## The band gap of HfNiSn (half-Heusler) and the share of Sn replaced by Ge needed to hit the target

To see where the band gap of HfNiSn (half-Heusler) comes to 0.564 eV within 0.010 eV, I varied the share of Sn replaced by Ge and calculated each case with PBEsol in GPAW. Any run I do has to be at one of 0, 25, 50, 75 and 100 %, as no other settings are possible.

The first calculation was at 75 %. It came out at 0.539 eV. The result fell short of the target. I needed a second point to find the direction, so I tried 50 %. That gave 0.476 eV. Wrong direction. On the other side, at 100 %, I got 0.606 eV. I could not find a setting within the tolerance. The target, 0.564 eV, lies between what I got for 75 % and for 100 %, which are next to each other in the list. 75 % is closer, with 0.539 eV, and linear interpolation suggests the target would be reached near 84 %.